The question addressed was which of 10 films that contain tin attains an ionisation energy of 4.651 eV, within 0.070 eV. The ionisation energy was calculated successively for single candidates, using PBEsol with the unnamed code. The table below gives the mean nearest-neighbour distance of each candidate, as obtained in earlier calculations.

```
candidate           crystal structure                               film  mean nearest-neighbour distance (Å)
Si3Ge2SnC2(11-20)                P3m1                              9.0 Å                                 2.08
Ge2SnO6(001)                     C2/c                             10.6 Å                                 1.80
Si3SnCl(100)                        –  13 Å, H-capped, Cl at the surface                                 2.30
Zn2Sn2SO5(001)                      –             12 Å, S at the surface                                 2.00
Ag2SnTe2Se(010)                Cmc2_1                              6.7 Å                                 2.64
PtSnTe4(110)                     Imma                              5.7 Å                                 2.64
Hg5Ge3Sn2S5(11-20)                  –             9 Å, Sn at the surface                                 2.53
CdSn4Se5(100)                    I4/m                             18.6 Å                                 2.79
SnPb4Se5(110)                  I4/mmm                              6.1 Å                                 2.77
SnPb2Se3(11-20)                 P-3m1                              4.3 Å                                 2.77
```

For films that contain tin, it was found earlier that the ionisation energy is mostly lower where the mean nearest-neighbour distance is larger. This trend is used in selecting candidates.

The search was started with Si3Ge2SnC2(11-20). Its ionisation energy was found to be 4.733 eV.

Since the last result was too high, a candidate with a larger mean nearest-neighbour distance was taken. For Hg5Ge3Sn2S5(11-20) (2.53 Å), 4.583 eV was obtained.

This crystal is therefore the one that was sought, and the search is ended.